Screening crystals that contain calcium by formation energy

This part of the data set looks for a crystal among 13 crystals that contain calcium whose formation energy is -2.59 eV/atom, to within 0.10 eV/atom. Candidates are calculated one after the other with PBE in VASP 6.6.1.

The known mean atomic masses of the candidates are given in the table that follows.

```
candidate            mean atomic mass (u)
Ca2Ni2Ge (Fdd2)                        54
CaTi4O8 (R-3m)                         28
CaAl4PbSe8 (P422)                      70
Ca2HfRuO6 (C2/m)                       46
Ba2Ca2TiRuO8 (Amm2)                    45
CaEu (WC type)                         96
SrCaIrO4 (I4mm)                        55
CaMnSnO4 (Imma)                        40
Ca4Sb2O (I4/mmm)                       60
Ca2In2SbAs (P4mm)                      84
CaIn2C2 (P2/m)                         59
CaV2O6 (Fm-3m)                         26
CaMgO2 (Imma)                          24
```

Since earlier results for crystals that contain calcium show that those with a higher mean atomic mass mostly also have a higher formation energy, the mean atomic mass served as a guide in choosing the next candidate.

1. The first candidate is Ca2In2SbAs, which gives -0.54 eV/atom.
2. Since the value lies above the target, the search moves to a lower mean atomic mass and takes Ca2HfRuO6 (46 u), which yields -2.59 eV/atom.

This crystal is therefore the one the search was looking for, found after two runs.